### Tuning the shortest interatomic distance of InAs (zinc blende) by varying the uniaxial strain along z

Search over uniaxial strain along z for InAs (zinc blende), target shortest interatomic distance 2.698 Å within 0.002 Å, using PBE in the unnamed code. Choice of setting is restricted to -2.5, -2, -1.5, -1, -0.5, 0, +0.5, +1.5, +2, +2.5 and +3 %.

Start at 0 %, giving 2.679 Å. So far the value is too low. It is known that stretching a crystal usually moves its atoms apart, so the next run uses +2.5 % and gives 2.701 Å. By a linear estimate the target lies at about +2.16 %. Next run at +2 %, the nearest setting: 2.697 Å. That meets the target of 2.698 Å within tolerance after three runs. Search complete.